Calculations with PBEsol in GPAW are used to establish the biaxial strain in the (10-10) plane that gives ZnSiN2 (R3m) a density of 4.99 g/cm³, to within 0.02 g/cm³. No settings other than -3, -1.5, 0, +1.5 and +3 % are available for runs.

The first run, at 0 %, gives 4.82 g/cm³. Because stretching a crystal usually lowers its density, a value that is too low indicates on which side the search should continue. Accordingly, −1.5 % is tried next, and 4.91 g/cm³ is obtained. A linear estimate from the last two results places the target near −2.8 %. The closest setting available is −3 %, which yields 5.00 g/cm³. With this result inside the tolerance, the search is complete after three runs.

All runs are summarised in the following table, in chronological order.

| strain (%) | density (g/cm³) |
|---|---|
| 0 | 4.82 |
| −1.5 | 4.91 |
| −3 | 5.00 |